Our task is to find, among 9 films that contain oxygen, a crystal with an electron affinity of 2.98 eV, within 0.10 eV. Each candidate gets its own PBEsol calculation in VASP.

The table below collects the band gap of each candidate, as earlier calculations give it.

```json
[
  {"candidate": "Si2N2O(110)", "crystal structure": "–", "film": "9 Å, N at the surface", "band gap (eV)": 3.6},
  {"candidate": "LaTaO4(010)", "crystal structure": "Cmc2_1", "film": "22.0 Å", "band gap (eV)": 3.3},
  {"candidate": "Cu3AuO2(0001)", "crystal structure": "R-3m", "film": "5.8 Å", "band gap (eV)": 0.4},
  {"candidate": "ZnGeO3(11-20)", "crystal structure": "R-3", "film": "10.0 Å", "band gap (eV)": 1.9},
  {"candidate": "CdSeO4(100)", "crystal structure": "Pmn2_1", "film": "13.1 Å", "band gap (eV)": 2.0},
  {"candidate": "ScOF(010)", "crystal structure": "P2_1/c", "film": "5.1 Å", "band gap (eV)": 2.7},
  {"candidate": "MgZn2O3(010)", "crystal structure": "Imm2", "film": "19.4 Å", "band gap (eV)": 1.5},
  {"candidate": "BaWO4(110)", "crystal structure": "I4_1/amd", "film": "11.3 Å", "band gap (eV)": 4.2},
  {"candidate": "TiGe2O6(001)", "crystal structure": "C2/c", "film": "5.2 Å", "band gap (eV)": 2.8}
]
```

Earlier results for films that contain oxygen show that those with a larger band gap mostly have a smaller electron affinity. We use that to pick which candidate to try.

We try Cu3AuO2(0001) first and find 5.16 eV. That is too high, so we pick a crystal with a larger band gap: CdSeO4(100), at 2.0 eV, which gives 5.90 eV. With CdSeO4(100), we move further from the target instead of closer. So band gap doesn't decide everything, and we go on. Since we're above the target, we try BaWO4(110), with its larger band gap of 4.2 eV. It gives 2.94 eV. That matches what we want, so this crystal is our answer.